## TlBr (CsCl type): the isotropic strain required for a given band gap

The question was at which isotropic strain the band gap of TlBr (CsCl type) reaches 1.59 eV, within 0.02 eV. It was answered by calculations with LDA in the unnamed code. The answer has to be looked for among -3, -2, -1.5, -0.5, 0, +0.5, +1, +1.5, +2, +2.5 and +3 %, since runs are possible at these settings only.

A first run was made at 0 % and gave 1.37 eV. Too low a value was obtained, and one run does not show which way to go. A second run at -0.5 % gave 1.32 eV. A straight line through the last two results gives about +2.20 % for the target. The nearest available setting is +2 %, which gave 1.54 eV. By a linear estimate through the last two runs, about +2.57 % would be needed. At +2.5 %, the nearest setting available, 1.58 eV was obtained. With this result the target of 1.59 eV is reached within the tolerance, and the search was ended after four runs.